Strain along [001] under uniaxial stress required for a target volume per atom in Zr2TiPb3O9 (Cm)

The question here is at which strain along [001] under uniaxial stress the volume per atom of Zr2TiPb3O9 (Cm) reaches 14.331 Å³, within 0.007 Å³. Calculations with PBE in VASP 6.6.1 are used to answer it. Calculations can be run only at the following settings: 0, +0.75, +1.5 and +2.25 %.

The search begins at 0 %. The result is 14.291 Å³.

So far the result is too low. It is known that stretching a crystal usually gives it more volume, and this points to +0.75 % as the next setting. That run gives 14.333 Å³.

That is within the accepted range of the target, so the search finishes here.

If one interpolates between the runs, the 14.331 Å³ mark would be hit at roughly +0.714 %.